**Tuning the strain normal to the plane of ScAlN2 (C2/m) by biaxial strain in the (010) plane**

To establish the biaxial strain in the (010) plane at which the strain normal to the plane of ScAlN2 (C2/m) equaled -0.62 % to within 0.07 %, a series of LDA calculations was run in SIESTA. Only the settings -1.6, -0.8, +0.8 and +1.6 % were available for the calculations.

We started at +0.8 % and obtained -0.33 %. The value obtained so far was too high. Since a crystal that is stretched in a plane usually gets thinner across it, the search moved to +1.6 %, which gave -0.63 %. With this value within the tolerance, the search ended.